**Solving for the biaxial strain in the (10-10) plane at which Cu (hcp) reaches a target density**

The question is at which biaxial strain in the (10-10) plane the density of Cu (hcp) reaches 9.526 g/cm³. A tolerance of 0.010 g/cm³ is allowed. Calculations with LDA in SIESTA answer it. Only the following settings can be computed: 0, +0.75, +1.5 and +2.25 %.

The search begins at +1.5 %. This gives 9.595 g/cm³.

The value so far is too high. We know that stretching a crystal usually lowers its density. The next setting is therefore +2.25 %. It gives 9.525 g/cm³.

9.525 g/cm³ is close enough to 9.526 g/cm³. The search ends at +2.25 %, after two runs.